## Crystals that contain lithium screened for a given minimum direct gap

The question was which of 12 crystals that contain lithium would give a minimum direct gap of 2.11 eV, with a tolerance of 0.10 eV. Candidates were calculated one after the other with r2SCANh in VASP 6.6.1. The crystal structures had been relaxed beforehand with PBEsol. The following table lists the mean atomic mass, already known for each candidate.

| candidate | structure | mean atomic mass (u) |
|---|---|---|
| KLiS | P6_3/mmc | 26.0 |
| CsLiS | P6_3/mmc | 57.3 |
| LiTaF3 | R-3 | 49.0 |
| LiTi2BiO6 | R3 | 40.8 |
| LiPb2BiO6 | R3 | 72.6 |
| Li2VCuS4 | P-42m | 32.1 |
| Li4TaV2BiO12 | R3 | 35.6 |
| Li3As | Fm-3m | 23.9 |
| LiGaHg2Te4 | I-4 | 123.5 |
| LiSb3O8 | P2_1/c | 41.7 |
| LiHF2 | R-3m | 11.5 |
| LiCoO2 | R-3m | 24.5 |

The choice of the next candidate followed earlier results for crystals that contain lithium, in which a higher mean atomic mass was mostly accompanied by a smaller minimum direct gap.

The search began with CsLiS. Its minimum direct gap was calculated as 3.49 eV.

Because the last result was too high, LiPb2BiO6, with a higher mean atomic mass of 72.6 u, was calculated next and gave 2.11 eV.

This was the crystal in question, found after two runs.